This section looks for the pressure at which the maximum zone-centre phonon frequency without LO shift of SiC (zinc blende) is 793.90 cm⁻¹, within 2.00 cm⁻¹. All runs use PET-OMAD-S in UPET 0.3.1. Calculations can be carried out only at the following settings: 0, 2, 4 and 8 GPa.

A first run at 0 GPa yields 780.74 cm⁻¹. Because the opening run used the extreme setting and fell short of the target, the remaining options all lie on one side of it. Next in line is 2 GPa, with a result of 789.04 cm⁻¹.

Next, a linear estimate through the last two runs gives about 3.2 GPa, so the run is made at 4 GPa, the nearest available. It gives 797.16 cm⁻¹. No setting meets the tolerance. The target of 793.90 cm⁻¹ lies between the results for 2 GPa and 4 GPa, which are neighbouring settings, but neither result is close enough. The closest is 4 GPa, with 797.16 cm⁻¹. A straight line between the two results reaches the target at about 3.2 GPa.